The search concerned CdHgTeS (P3m1): at which biaxial strain in the (11-20) plane would its volume per atom be 30.666 Å³, within 0.020 Å³? It was carried out with r2SCAN in VASP. No settings other than 0, +0.5, +1 and +1.5 % could be used for the runs.

The first run, at 0 %, gave 30.378 Å³.

So far the result had been too low. It is known that stretching a crystal usually gives it more volume. The search therefore moved to +1 %, and this gave 30.660 Å³.

This lay within the tolerance of the target, and the search ended there after two runs.